Our task is to find a crystal. It should have a maximum gap near the Fermi level of 0.551 eV, within 0.100 eV. The candidates are 10 titanium-doped crystals, and we calculate them one by one with PBEsol in GPAW. Here is a table of the distance to the site's neighbours for all candidates. The values come from earlier calculations.

```
candidate  crystal structure                             defect  mean distance to neighbours (Å)
ScAlIn2O6                 R3         Ti-doped, cell of 40 atoms                           2.0224
BiSbTe3                    –  Ti-doped, sheet, cell of 20 atoms                           2.8202
SrHfO3      cubic perovskite         Ti-doped, cell of 40 atoms                           1.9835
YVO4                I4_1/amd         Ti-doped, cell of 36 atoms                           1.8022
Al2CO                  P-6m2         Ti-doped, cell of 32 atoms                           2.0591
AlInS3                   R3c         Ti-doped, cell of 30 atoms                           2.4646
GeBi2Te4                   –  Ti-doped, sheet, cell of 28 atoms                           2.8211
HfSe2                      –  Ti-doped, sheet, cell of 36 atoms                           2.5723
ZnCo2S4               spinel         Ti-doped, cell of 28 atoms                           2.4093
Al3As2P                 Imm2         Ti-doped, cell of 30 atoms                           2.4636
```

For titanium-doped crystals, a larger distance to the site's neighbours mostly goes with a smaller maximum gap near the Fermi level. Earlier results show this. It helps us pick the next candidate. First we calculate Ti-doped SrHfO3. The result is 2.893 eV. The target is lower than this. We move to a crystal with a larger distance to the site's neighbours. That is Ti-doped GeBi2Te4, at 2.8211 Å. The result is 0.294 eV. A linear estimate from the last two results places the target near a distance to the site's neighbours of 2.7383 Å. The closest remaining candidate is Ti-doped BiSbTe3, at 2.8202 Å, giving 0.612 eV. This is the crystal we were looking for. The search stops here.